The aim of this search is to find which of 11 films that contain gallium has an ionisation energy of 4.5 eV, within 0.1 eV. The ionisation energy is calculated for one candidate at a time with LDA in SIESTA. The geometries were not relaxed in the present calculations. They had been relaxed earlier with r2SCAN.

For each candidate, the band gap has been determined in earlier calculations. These values are as follows.

<table>
<tr><th>candidate</th><th>crystal structure</th><th>film</th><th>band gap (eV)</th></tr>
<tr><td>Ga2In3As5(11-20)</td><td>R3m</td><td>6.3 Å</td><td>0.455</td></tr>
<tr><td>GaAlAs2(11-20)</td><td>R3m</td><td>4.0 Å</td><td>1.806</td></tr>
<tr><td>Al2GaInN4(100)</td><td>I-4</td><td>11.3 Å</td><td>0.481</td></tr>
<tr><td>Al3Ga2As5(11-20)</td><td>R3m</td><td>6.0 Å</td><td>0.356</td></tr>
<tr><td>Ga2InSb3(100)</td><td>I-4m2</td><td>4.4 Å</td><td>0.790</td></tr>
<tr><td>GaIn2AsP2(010)</td><td>Cc</td><td>6.2 Å</td><td>0.510</td></tr>
<tr><td>Ga2SeS(110)</td><td>Pmn2_1</td><td>10.4 Å</td><td>1.420</td></tr>
<tr><td>GaIn2Sb3(010)</td><td>Imm2</td><td>13.5 Å</td><td>0.290</td></tr>
<tr><td>InGaZnO4(11-20)</td><td>R3m</td><td>8.2 Å</td><td>1.456</td></tr>
<tr><td>Ga2In3As3P2(11-20)</td><td>R3m</td><td>6.2 Å</td><td>0.489</td></tr>
<tr><td>Al3GaInP5(11-20)</td><td>R3m</td><td>7.8 Å</td><td>1.314</td></tr>
</table>

Among films that contain gallium, earlier results indicate that a larger band gap mostly goes with a higher ionisation energy. The selection of candidates is guided accordingly.

The first candidate is InGaZnO4(11-20), whose ionisation energy comes out as 6.4 eV. Because the result is too high, a candidate with a smaller band gap followed, namely Al3Ga2As5(11-20) with 0.356 eV. The calculated value is 5.4 eV. As the value is too high, the search moved to a smaller band gap, taking GaIn2Sb3(010) (0.290 eV). The outcome was 4.5 eV. This identifies the crystal sought, and no further candidates need to be examined.